Target: a density of 5.16 g/cm³ for InSb (wurtzite), within 0.01 g/cm³. Setting: biaxial strain in the (11-20) plane. Method: PBE in CP2K 2026.2. Runs can be done only at 0, +1.2, +2.4 and +3.6 %, and at no other settings.

The first run, at 0 %, gives 5.33 g/cm³.

The value so far is too high. Since stretching a crystal usually lowers its density, the next run uses +2.4 %, which gives 5.16 g/cm³. That is within tolerance of the target, so the search stops here after two runs.